The aim is to find the biaxial strain in the (010) plane at which the density of TaAlO4 (Pbcn) reaches 7.63 g/cm³, within 0.01 g/cm³. This is determined by a series of PBEsol calculations in VASP 6.6.1. Calculations are available only at the following settings: -1.6, -0.8, 0, +0.8 and +1.6 %.

At +0.8 %, the initial calculation yields 7.42 g/cm³. The result up to this point is too low. Given that stretching a crystal usually lowers its density, the setting -0.8 % is examined next. It gives 7.57 g/cm³.

Drawing a straight line through the two most recent points, one expects the target at roughly -1.44 %. The run at -1.6 %, the nearest available setting, gives 7.64 g/cm³. The result lies within the tolerance, so the search is concluded.